The mean nearest-neighbour distance of CaLi2GeO4 (I-42m) is to be brought to 1.9048 Å, within 0.0020 Å, by choosing the biaxial strain in the (001) plane. Each run is an r2SCAN calculation in VASP 6.6.1. Restrict the search to 0, +1.5, +3 and +4.5 %, since these are the only settings at which runs can be carried out.

We start at 0 % and obtain 1.8911 Å.

The current result is too low. Given that stretching a crystal usually moves its atoms apart, +1.5 % is the sensible next choice, and it yields 1.9044 Å.

That is close enough to the target, so we stop here.